**Dependence of the bulk modulus of Li2S (antifluorite) on biaxial strain in the (111) plane**

To locate the biaxial strain in the (111) plane that brings the bulk modulus of Li2S (antifluorite) to 42 GPa (tolerance 1 GPa), we carried out a series of PBEsol calculations with Quantum ESPRESSO 7.5. Calculations are available only at the following settings: -2.4, -1.2, 0, +1.2 and +2.4 %.

We began at -1.2 %, which yields 45 GPa. This is too high, and since the direction of change is not yet known, a second run was made at -2.4 %. It gives 48 GPa. From a linear estimate based on the last two runs, the target should be reached near 0.0 %. The run at 0 %, the nearest available setting, gives 42 GPa. This lies within the tolerance of the target value, and the search therefore stops here.